Which of 11 zirconium-doped crystals has a change in volume per atom of 3.70 %, within 0.10 %? The change in volume per atom is calculated with PBE in VASP for one candidate at a time. Earlier calculations give the distance to the site's neighbours of each candidate, listed in the following table.

```
candidate  crystal structure                                                              defect  mean distance to neighbours (Å)
Ti2CN                   R-3m                                          Zr-doped, cell of 28 atoms                           2.2231
HfC                rock salt                                          Zr-doped, cell of 32 atoms                           2.3378
TiSiC2                  P3m1                                          Zr-doped, cell of 32 atoms                           2.1321
Ti3CN2                 P-3m1                                          Zr-doped, cell of 24 atoms                           2.1977
HfTaNbC3               P-3m1                                          Zr-doped, cell of 36 atoms                           2.3142
HfTiPb2O6               Pmm2                                          Zr-doped, cell of 40 atoms                           2.1217
Li2TaNbO6                R-3                                          Zr-doped, cell of 40 atoms                           2.0902
AlIn3O6                   R3                                          Zr-doped, cell of 40 atoms                           2.1128
CaY2Se4               spinel                                          Zr-doped, cell of 28 atoms                           2.7632
LiNbO2              P6_3/mmc  Zr-doped, +1% biaxial strain in the (0001) plane, cell of 32 atoms                           2.1861
HfTi3Si4                  Pm                                          Zr-doped, cell of 32 atoms                           2.7142
```

Within zirconium-doped crystals, earlier results link a larger distance to the site's neighbours to a smaller value of change in volume per atom in most cases. The candidates are chosen accordingly.

For Zr-doped HfC, the first candidate, the calculation gives 0.26 %. Too low a value calls for a smaller distance to the site's neighbours, so Zr-doped AlIn3O6 (2.1128 Å) follows. It gives 3.74 %. This is the crystal that was looked for, and the search ends.